There are 11 crystals of space group C2 to choose from. We look for one with a minimum optical phonon frequency of 119.29 cm⁻¹, within 4.00 cm⁻¹, calculating one candidate at a time with PBEsol in VASP. The following table gives the known mean atomic mass of each candidate.

| candidate | mean atomic mass (u) |
|---|---|
| Te8Se | 122.20 |
| MgZn5O6 | 37.27 |
| HfZnSi2O7 | 37.46 |
| Li4YTaO6 | 32.80 |
| Si2GeO6 | 24.98 |
| HfSi3Ge2N8 | 37.15 |
| AgAsO2 | 53.70 |
| Si3Ge2SnN8 | 32.88 |
| B3BiO6 | 33.74 |
| InPSe2S2 | 61.31 |
| Ga2In3Sb5 | 109.27 |

Among crystals of space group C2, a higher mean atomic mass has in earlier results mostly gone together with a lower minimum optical phonon frequency. The search draws on this tendency.

Starting with Te8Se, we obtain 30.80 cm⁻¹. The result falls short of the target. We therefore turn to AgAsO2, whose mean atomic mass of 53.70 u is lower. Its value is 51.25 cm⁻¹. The value lies below the target. A lower mean atomic mass is called for, and Si2GeO6, at 24.98 u, gives 120.36 cm⁻¹. The tolerance is satisfied. The search ends with this crystal.